Find, among 10 boron-doped crystals that contain nitrogen, one with a change in volume per atom of 0.654 % within 0.070 %. Each candidate is calculated in turn with r2SCAN+rVV10 in the unnamed plane-wave code.

Below, distance to the site's neighbours for each candidate, taken from earlier calculations.

```
candidate	crystal structure	defect	mean distance to neighbours (Å)
ZrN	rock salt	B-doped, cell of 32 atoms	2.2978
Y2CN2O2	P6_3/mmc	B-doped, cell of 42 atoms	1.3292
NbMo3C2N2	P3m1	B-doped, cell of 32 atoms	2.2165
Co3CuN	Pm-3m	B-doped, cell of 40 atoms	1.8789
CuCSN	R3m	B-doped, cell of 52 atoms	1.2612
WN	WC type	B-doped, cell of 36 atoms	2.1937
GaN	zinc blende	B-doped, cell of 32 atoms	1.6505
W2N3	P6_3/mmc	B-doped, cell of 40 atoms	1.5438
WMoN2	P3m1	B-doped, cell of 32 atoms	2.1696
Y4HfN5	I4/m	B-doped, cell of 30 atoms	2.4237
```

Earlier results for boron-doped crystals that contain nitrogen show that a larger distance to the site's neighbours mostly goes with a larger change in volume per atom. This guides the choice.

We start with B-doped GaN: -3.635 %. This is too low, so a crystal with a larger distance to the site's neighbours comes next: B-doped Y4HfN5, with a distance to the site's neighbours of 2.4237 Å. It gives 2.044 %. A straight line through the last two results puts the target at a distance to the site's neighbours of about 2.2345 Å. Of the crystals left, B-doped NbMo3C2N2 comes nearest (2.2165 Å), and it gives 0.587 %. Its value matches 0.654 % within the tolerance, so this is the crystal looked for.